This section determines, by Stillinger-Weber calculations in LAMMPS, the pressure that brings the volume per atom of Zn3CdSe2S2 (P3m1) to 21.3 Å³ with a tolerance of 0.1 Å³. Only the settings 0, 2, 4, 6 and 8 GPa are available for these runs.

A first calculation at 0 GPa returns 22.4 Å³. It is known that pressure lowers the volume per atom. With the present value too high, the search therefore moves to 4 GPa, which returns 21.3 Å³. That lies within tolerance of the target of 21.3 Å³, and the search stops after two runs.